Using GPAW 26.7.0 and PBE, we search for the pressure at which ZrPbSeO2 (P4/mmm) reaches a minimum direct gap of 0.994 eV within 0.007 eV. These values were computed on structures relaxed beforehand with PBEsol. Calculations are available only at the following settings: 0, 2.5, 5 and 7.5 GPa.

A first calculation at 0 GPa returns 1.043 eV. Our first choice was an extreme setting, and it produced a value that is too high. Only one side of the range is left to search. Running 5 GPa gives 0.950 eV.

Fitting a straight line to the last two results puts the target at roughly 2.6 GPa. Running at 2.5 GPa, the nearest setting, gives 0.997 eV. We have reached the target of 0.994 eV within the tolerance, so we stop.

Gathered in one place, the runs of this exercise are listed below in the sequence in which they were made.

| pressure (GPa) | minimum direct gap (eV) |
|---|---|
| 0 | 1.043 |
| 5 | 0.950 |
| 2.5 | 0.997 |